# Screening crystals of space group P3m1 by maximum zone-centre phonon frequency without LO shift

Among 15 crystals of space group P3m1, we want one whose maximum zone-centre phonon frequency without LO shift is 1129.08 cm⁻¹, within 40.00 cm⁻¹. The maximum zone-centre phonon frequency without LO shift is calculated for each candidate in turn, with SevenNet-l3i5 in SevenNet 0.13.0. We already have the volume per atom of every candidate from earlier calculations. The table sums it up.

```
candidate     volume per atom (Å³)
ZnSnN2                        14.1
AuPdSnSb                      22.4
TiGeC2                        12.8
InCoAu2                       17.2
Si5C7                          9.6
HfTiCN                        11.2
Si7Sn9                        28.7
Si3CO8                        15.3
InCu7Ag2Sn2                   15.6
TiMoN                         12.0
ZrTaC                         15.6
ZrGe3Sn4                      30.0
TiWC                          12.6
In3Ni2Cu3Pd4                  15.1
Ti2Nb3VN6                     10.2
```

Among crystals of space group P3m1, those with a larger volume per atom mostly have a lower maximum zone-centre phonon frequency without LO shift, judging by earlier results. That shapes which candidate we try. Our first run is on TiWC, which gives 560.66 cm⁻¹. The result is below target, so a smaller volume per atom is called for. Si5C7 has 9.6 Å³ and comes out at 1148.02 cm⁻¹. The search is done, since this crystal is the match. Total: two runs.